### Matching a desired maximum zone-centre phonon frequency without LO shift within crystals of four elements

Calculations with PBE in VASP were performed for one candidate at a time, in order to identify among 11 crystals of four elements one whose maximum zone-centre phonon frequency without LO shift is 990 cm⁻¹, within 30 cm⁻¹.

For each candidate, the mean nearest-neighbour distance is known from previous calculations and is shown in the table below.

```
candidate    structure  mean nearest-neighbour distance (Å)
Al2In3BN6         P31m                               1.8303
Tl2CdSnTe4       I-42m                               3.0340
Cs2LiLaI6        Fm-3m                               3.2927
SrCaTi2O6         I4mm                               2.0201
HfNbSi2O8        I-4m2                               1.7209
LuY2Ni3Sb3        P3m1                               2.7196
TaNbAsP           Imm2                               2.5627
KIn2AsC           P4mm                               2.5520
ZnCdSeS            R3m                               2.4398
Ba2CaMoO6         I4/m                               2.1473
Zn3Be3Se2S4         Cm                               2.1895
```

Earlier results for crystals of four elements show that those with a larger mean nearest-neighbour distance mostly have a lower maximum zone-centre phonon frequency without LO shift. This relation was used to guide the choice of candidates.

A value of 178 cm⁻¹ was obtained for the first candidate, Tl2CdSnTe4.

Too low a result led to the choice of a crystal with a smaller mean nearest-neighbour distance, namely HfNbSi2O8 (1.7209 Å), which yielded 1005 cm⁻¹.

This crystal was therefore identified as the one sought, after two runs.